### Target lattice parameter c of CuBiSeO (P4/nmm): scan over pressure

The question was at which pressure the lattice parameter c of CuBiSeO (P4/nmm) would come to 8.5831 Å, with a tolerance of 0.0200 Å. Calculations with r2SCAN in VASP were used to answer it. The available settings were 0, 2.5, 5, 7.5 and 10 GPa, and no runs were made at other values.

Starting at 0 GPa, the calculation returned 9.0206 Å. The value at that point was too high. Since pressure usually shortens the lattice parameters, the next run used 2.5 GPa, which gave 8.8896 Å. A straight line through the last two runs reached the target at about 8.3 GPa. The nearest available setting was 7.5 GPa, which gave 8.6748 Å. A linear estimate from the last two runs put the target at about 9.6 GPa, so we ran at 10 GPa, the closest setting available. It gave 8.5796 Å. With this result inside the tolerance, the search was complete after four runs.